Maximum atomic spin moment of Lu3Mn3Ga2Si (P-6) as a function of biaxial strain in the (0001) plane

The question is this. At what biaxial strain in the (0001) plane does the maximum atomic spin moment of Lu3Mn3Ga2Si (P-6) reach 2.41 μB, within 0.01 μB? We answer it with PBEsol calculations in VASP 6.6.1. Only a fixed set of settings is allowed: -3, -2, -1 and 0 %.

Run one, at 0 %, returns 2.54 μB. Starting at an extreme setting gave a value that was too high. Only one direction is now open. The next run uses -2 % and returns 2.47 μB.

A straight line through the last two runs reaches the target at about -3.7 %. The nearest setting available is -3 %. It gives 2.40 μB. At -3 % the result, 2.40 μB, is on target. We stop here, after three runs.